Among 11 crystals that contain lanthanum, the aim is to find one whose band gap is 2.0 eV, within 0.1 eV. Each candidate is calculated in turn with WC using FLEUR. The crystal structures had been relaxed with r2SCAN before these calculations. Already available for all candidates is the mean atomic mass, listed here:

```
candidate  structure  mean atomic mass (u)
NaLaTi2O6     P4/mmm                    35
NaLaSn2O6     P4/mmm                    50
LaTlSe2         R-3m                   125
LaNi2Sn2      I4/mmm                    99
LaYAl2O6       P-3m1                    38
LaAgO2      P6_3/mmc                    70
LaAlO3          R-3c                    43
LaZn3SiPb   P6_3/mmc                    95
NaLaTi2O6      Fm-3m                    35
La2CuO4       I4/mmm                    58
La2TiCoO6      Fm-3m                    48
```

The choice is guided by a trend seen in earlier results for crystals that contain lanthanum: those with a higher mean atomic mass mostly show a smaller band gap.

The search starts with LaNi2Sn2, whose band gap comes out as 0.0 eV. To bring the value up, a crystal with a lower mean atomic mass is chosen: La2CuO4, at 58 u. It gives 0.0 eV. That is too low, so a crystal with a lower mean atomic mass comes next: NaLaTi2O6 (P4/mmm), whose mean atomic mass is 35 u. It gives 2.0 eV. That matches the target of 2.0 eV, and the search stops with this crystal.